I looked for the biaxial strain in the (0001) plane at which the density of ScGaIn2O6 (R3) reaches 6.215 g/cm³, within 0.020 g/cm³, by calculating it with PBEsol in SIESTA. Only -3, -1.5, 0, +1.5 and +3 % can be used as settings.

At −3 %, the first calculation yields 6.414 g/cm³. The value so far is too high. Since stretching a crystal usually lowers its density, I moved to −1.5 %, which gave 6.317 g/cm³. A linear estimate from the last two points gives about +0.1 %, so I chose the nearest available setting, 0 %. This yields 6.221 g/cm³. This is within the tolerance of the target, so I stopped the search here.